### Search over biaxial strain in the (001) plane for a prescribed band gap of Na2S (antifluorite)

Using GPAW with HSE06@PBE, we determined which biaxial strain in the (001) plane brings the band gap of Na2S (antifluorite) to 3.354 eV, allowing a deviation of 0.010 eV. The structures employed here were taken from earlier relaxations performed with PBEsol. Runs are available at -2, -1, 0, +1 and +2 % and at no other settings.

At 0 %, the calculated value is 3.498 eV. The value is too high. A further run at -1 % was needed to determine the direction of the trend, and gives 3.540 eV. This moves away from the target. Going in the opposite direction to +1 % yields 3.427 eV. The last two values, joined by a straight line, point to about +2.3 %. Since +2 % is the closest available setting, it was used next and gives 3.356 eV. This lies within the tolerance, and the search ends here.